It is to be determined at which biaxial strain in the (0001) plane a density of 15.10 g/cm³ ± 0.02 g/cm³ is obtained for CuPt (P3m1). CHGNet 0.3.0 calculations are run in the chgnet package for this. The runs are restricted to 0, +0.75, +1.5 and +2.25 %.

The first run is made at 0 %, and 15.33 g/cm³ is obtained. It is known that stretching a crystal usually lowers its density. With the current value too high, the search was therefore moved to +1.5 %, which gave 15.11 g/cm³. This result is accepted, as it falls within the tolerance of the target. The search required two runs.